Calculations with PBEsol in the unnamed code were run for InAs (wurtzite) to find the share of In replaced by Ga giving a lattice parameter c of 6.843 Å, within 0.020 Å. Runs could be carried out only at 0, 25, 50, 75 and 100 %.

We started at 100 %, which gave 6.567 Å. The opening run sat at one end of the range of settings, and its result was too low. That left settings on one side only, and the run at 75 % that followed gave 6.719 Å. From the last two runs, a linear estimate placed the target near 55 %. We used the closest available setting, 50 %, and obtained 6.841 Å. That result was close enough to 6.843 Å, so the search stopped after three runs.

For reference, the runs described above are given below in the order in which they were performed.

\begin{tabular}{lr}
\hline
share replaced (\%) & c (Å) \\
\hline
100 & 6.567 \\
75 & 6.719 \\
50 & 6.841 \\
\hline
\end{tabular}